Our question: which of 8 crystals of space group I4/mmm has a basal-plane phonon-limited resistivity at 300 K of 4.17 μΩ cm, within 1.00 μΩ cm? We calculate the basal-plane phonon-limited resistivity at 300 K for one candidate at a time, with PBEsol in the unnamed plane-wave code. Before we start, here is the Drude plasma energy of each candidate, taken from earlier calculations.

```
candidate  Drude plasma energy (eV)
HfTi2N3                       6.709
NbMo2                         7.457
Pt2Ge                         7.017
Pt2Rh                         8.281
ZrRu2Si2                      4.963
Al4Cu                         9.280
NiCu2Ag                       5.858
SrPd2Ge2                      5.423
```

For crystals of space group I4/mmm, past results show a trend. When the Drude plasma energy is higher, the basal-plane phonon-limited resistivity at 300 K is mostly lower. We let this guide the search.

First up: Pt2Rh. We get a basal-plane phonon-limited resistivity at 300 K of 8.94 μΩ cm.

Since the value exceeds the target, the next candidate should have a higher Drude plasma energy. This is Al4Cu, at 9.280 eV, which yields 4.24 μΩ cm.

We have found the crystal we were looking for. The search is over.